**Finding the right biaxial strain in the (001) plane for a chosen band gap in Pb3Te2S (I4/mmm)**

We look for the biaxial strain in the (001) plane that gives Pb3Te2S (I4/mmm) a band gap of 1.10 eV, within 0.02 eV. Each run is a GLLB-SC calculation in GPAW. A separate method, r2SCAN, was used earlier to relax the crystal structures. Runs were possible at a fixed set of settings only. These were -1.6, -0.8, 0, +0.8 and +1.6 %.

The first run is at 0 %. It gives 0.92 eV. The result is below the target. We need a second point to learn the direction. At +1.6 %, we get 1.10 eV. This is close enough to the target of 1.10 eV. The search stops after two runs.